### Finding the pressure that gives WMoO4 (Cm) its wanted lattice parameter c

This search targets a lattice parameter c of 4.873 Å, within 0.001 Å, for WMoO4 (Cm). The variable is the pressure, and PBE+D3(BJ) calculations in GPAW supply each value. Runs are available at 0, 1.5, 3 and 4.5 GPa and at no other settings.

The first run, at 0 GPa, gives 4.881 Å. The search now has a value that is too high. Because pressure usually shortens the lattice parameters, it turns to 3 GPa, and this run produces 4.864 Å.

The linear estimate from the last two runs points to about 1.4 GPa. We run the nearest available setting, 1.5 GPa, and obtain 4.873 Å. With this result inside the tolerance, the search concludes.